## Finding the strain along [001] under uniaxial stress that gives Si2N2O (Cmc2_1) a chosen minimum direct gap

To find the strain along [001] under uniaxial stress at which Si2N2O (Cmc2_1) has a minimum direct gap of 4.874 eV within 0.007 eV, runs at several settings are calculated with PBEsol+D3 in GPAW. Before these calculations, the structures were relaxed with a different method, PBE. Calculations are available only at -1, -0.5, 0, +0.5 and +1 %.

The calculation at 0 %, the first in the series, gives 4.856 eV. As the value falls short of the target and the direction is not yet known, the next run is at +1 %. It gives 4.783 eV. Going the other way, the next run is at -0.5 %, which gives 4.889 eV. No available setting meets the target of 4.874 eV. Its value lies between the results for the neighbouring settings -0.5 % and 0 %, but both miss the tolerance. The nearest is -0.5 %, at 4.889 eV, and a linear interpolation places the target at about -0.27 %.